For ZnSiN2 (R-3m), we look for the pressure that brings the isotopically pure lattice thermal conductivity at 300 K to 14.7 W/(m K), within 0.2 W/(m K). Each setting is calculated with PET-OMat-S+D3(BJ), using UPET. The available settings are 0, 2, 4, 6 and 8 GPa. Runs at other values are not possible.

A first calculation at 0 GPa gives 13.3 W/(m K). Next run: 4 GPa, which gives 15.5 W/(m K). It was chosen because the first run used a setting at one end of the range and gave too low a value, so all remaining candidates lie on one side.

From the last two results, a straight line meets the target at roughly 2.5 GPa. The run at 2 GPa, the closest available, gives 14.6 W/(m K). Since this lies within the tolerance, the setting is accepted and the search ends.